## Target Fermi velocity of CoAgO2 (P4/mmm) and the corresponding pressure

At what pressure does CoAgO2 (P4/mmm) have a Fermi velocity of 2.411 ×10⁵ m/s, within 0.010 ×10⁵ m/s? This is determined by calculation, using PBE in FLEUR. For this study, calculations are possible at 0, 4, 8 and 16 GPa and at no other setting.

At 0 GPa the result is 2.571 ×10⁵ m/s. Because the first setting was at the edge of the range and its value was too high, the remaining settings all lie in one direction. 8 GPa follows and returns 2.410 ×10⁵ m/s. This is within tolerance of the target, so the search ends after two runs. An interpolation between the results places an exact 2.411 ×10⁵ m/s at about 7.95 GPa.